The goal is a maximum zone-centre phonon frequency without LO shift of 646.0 cm⁻¹ for NbVC2 (P-6m2), with a tolerance of 3.0 cm⁻¹, and the setting we vary is the biaxial strain in the (0001) plane. Each run is a PBEsol calculation in VASP. Runs exist for -3, -2, -1 and 0 %. Those are the only settings we can pick from.

Our first setting is -1 %, and it gives 666.3 cm⁻¹. That's over the target, and a single run doesn't show the direction. So we try 0 %, and that gives 646.2 cm⁻¹. That is within the tolerance, so the search ends here, after two runs.